Which of 12 crystals that contain tin has a shear modulus of 72.1 GPa, within 3.0 GPa? You calculate the shear modulus for one candidate at a time with rigid-ion Morse in LAMMPS 22 Jul 2025. The following table shows, for each candidate, the volume per atom that earlier calculations report.

```json
[
  {"candidate": "Si3SnO8", "structure": "Pmmm", "volume per atom (Å³)": 9.2},
  {"candidate": "BaSrZrSnO6", "structure": "Pmm2", "volume per atom (Å³)": 14.2},
  {"candidate": "Ti2GeSnO8", "structure": "Immm", "volume per atom (Å³)": 10.6},
  {"candidate": "TiSi2Ge4SnO16", "structure": "Pmm2", "volume per atom (Å³)": 9.6},
  {"candidate": "Al2SnO5", "structure": "Pnma", "volume per atom (Å³)": 11.4},
  {"candidate": "SiGe2SnO8", "structure": "P2/m", "volume per atom (Å³)": 9.7},
  {"candidate": "Ba3Sn2O7", "structure": "I4/mmm", "volume per atom (Å³)": 15.4},
  {"candidate": "TiSnO4", "structure": "Pmmm", "volume per atom (Å³)": 11.2},
  {"candidate": "Ba2TiSnO6", "structure": "Fm-3m", "volume per atom (Å³)": 13.4},
  {"candidate": "Si2GeSnO8", "structure": "C2/m", "volume per atom (Å³)": 9.4},
  {"candidate": "Ba4TiSn3O12", "structure": "Im-3m", "volume per atom (Å³)": 13.7},
  {"candidate": "Ba4ZrTiSn2O12", "structure": "I4/mmm", "volume per atom (Å³)": 13.9}
]
```

Earlier results for crystals that contain tin show that a larger volume per atom mostly goes with a lower shear modulus. We use this to choose the next candidate.

The search begins with SiGe2SnO8. The calculation yields a shear modulus of 133.9 GPa. Since the value exceeds the target, BaSrZrSnO6 comes next, with a larger volume per atom of 14.2 Å³. It gives 96.5 GPa. Too high, so you choose Ba3Sn2O7, whose volume per atom is larger at 15.4 Å³. The calculation gives 58.5 GPa. None of the untried candidates has a volume per atom between 14.2 Å³ and 15.4 Å³, the range that the results and the search rule point to. The search therefore ends without a match after three runs. The closest value comes from Ba3Sn2O7: 58.5 GPa.